Among 11 silicon vacancies, one with a defect formation energy of 11.79 eV, within 0.40 eV, is sought. The defect formation energy is calculated for one candidate at a time at the PET-OMat-S+D3(BJ) level with UPET. The following table lists the candidates together with their outward shift of the neighbours, taken from earlier calculations.

| candidate | crystal structure | defect | mean outward shift of neighbours (Å) |
|---|---|---|---|
| CoSi | P2_13 | Si vacancy, cell of 31 atoms | -0.02 |
| Mg2SiSnN4 | I-4 | Si vacancy, cell of 31 atoms | 0.30 |
| ZrBeSi | Cmcm | Si vacancy, +0.75% biaxial strain in the (10-10) plane, cell of 23 atoms | -0.11 |
| SiSnC2 | P3m1 | Si vacancy (site 1 of 3), cell of 35 atoms | 0.35 |
| Si6GeC5 | P31m | Si vacancy (site 1 of 3), cell of 35 atoms | 0.03 |
| Si3SnC4 | P3m1 | Si vacancy (site 2 of 3), −1.5% biaxial strain in the (0001) plane, cell of 31 atoms | 0.12 |
| Si2GeN4 | Pm | Si vacancy (site 4 of 4), cell of 27 atoms | 0.07 |
| TiSiO4 | Cmmm | Si vacancy, −2% biaxial strain in the (001) plane, cell of 23 atoms | 0.23 |
| V6PtSi | Pm-3 | Si vacancy, cell of 31 atoms | 0.02 |
| Ge2SiN4 | I-42d | Si vacancy, cell of 27 atoms | 0.07 |
| Si2SnC3 | Cm | Si vacancy (site 1 of 4), cell of 23 atoms | 0.42 |

Candidates are selected on the basis that, for silicon vacancies, earlier results mostly link a larger outward shift of the neighbours with a higher defect formation energy.

The search begins with the Si vacancy in V6PtSi, for which a defect formation energy of 5.21 eV is calculated. The result lies below the target, and the next candidate is therefore the Si vacancy in Mg2SiSnN4, whose outward shift of the neighbours is larger at 0.30 Å. A value of 11.97 eV is obtained. With this value, the target of 11.79 eV is reached, and this crystal was taken as the answer after two runs.